We look for the pressure at which N (C2/c) has a density of 1.76 g/cm³, within 0.03 g/cm³, using r2SCAN+D3(BJ) in VASP 6.6.1. We can run the calculations at 0, 2, 4, 6 and 8 GPa, and at no other settings.

The search begins with a run at 8 GPa, which gives 1.85 g/cm³. So far the result is too high, and pressure raises the density. That points to 4 GPa as the next setting. It gives 1.64 g/cm³. A straight line through the last two runs reaches the target at about 6.3 GPa. The nearest available setting is 6 GPa, which gives 1.76 g/cm³. This is within the tolerance, so the search ends here.